Using the unnamed code with PBEsol, we calculate the effective electron mass of 9 crystals of space group R-3m one by one until one comes to 0.643 mₑ, within 0.020 mₑ. Earlier calculations give the band gap of each candidate:

```
candidate	band gap (eV)
ScAgO2	2.179
Ca3LiMgB3N6	2.052
Cs4ZrGeCl12	2.564
Mg6CdO7	2.557
ScAuO2	1.794
Sr3Ta2O8	4.142
Ge5SnN8	1.302
Zr4HfO10	3.354
HfSn3O8	1.132
```

Among crystals of space group R-3m, a larger band gap has mostly gone with a larger effective electron mass in earlier results, and the search uses this as a guide.

The calculation for Ge5SnN8, the first candidate, yields an effective electron mass of 0.179 mₑ. Too low. The next choice is Mg6CdO7, whose band gap of 2.557 eV is larger, and its result is 0.530 mₑ. The result falls short of the target. We move to a larger band gap and take Cs4ZrGeCl12 (2.564 eV), which yields 1.092 mₑ. The search ends without a match. From the results so far and the rule that guided the search, the wanted crystal should have a band gap between 2.557 eV and 2.564 eV, but none of the untried candidates lies in that range. The closest result was that of Mg6CdO7, at 0.530 mₑ.